**Screening crystals of space group Pa-3 for a target linear thermal expansion coefficient at 300 K**

We are given 9 crystals of space group Pa-3 and wish to find one whose linear thermal expansion coefficient at 300 K lies within 0.20 ×10⁻⁶/K of 7.04 ×10⁻⁶/K. The linear thermal expansion coefficient at 300 K is computed for a single candidate at a time, with PBEsol in VASP. We begin with the shear modulus of each candidate, known from previous calculations and set out below.

| candidate | shear modulus (GPa) |
|---|---|
| RuTe2 | 84 |
| CoSe2 | 81 |
| RhS2 | 59 |
| RuSe2 | 103 |
| RhSe2 | 59 |
| OsTe2 | 96 |
| SnO2 | 105 |
| PtBi2 | 30 |
| RhTe2 | 57 |

We are guided by earlier results for crystals of space group Pa-3: within this group, a higher shear modulus mostly goes with a smaller linear thermal expansion coefficient at 300 K.

Take CoSe2 first. Its calculated linear thermal expansion coefficient at 300 K is 10.16 ×10⁻⁶/K. The result is above the target. The next candidate should have a higher shear modulus, and SnO2, at 105 GPa, gives 5.16 ×10⁻⁶/K. A linear estimate from the last two results points to a shear modulus of roughly 96 GPa. Among those not yet tried, OsTe2 lies nearest with 96 GPa, and we obtain 6.19 ×10⁻⁶/K. The straight line through the last pair of results reaches the target at a shear modulus of about 89 GPa. We therefore take RuTe2, whose shear modulus is 84 GPa, and find 6.99 ×10⁻⁶/K. This is the crystal we were looking for, so the search ends here.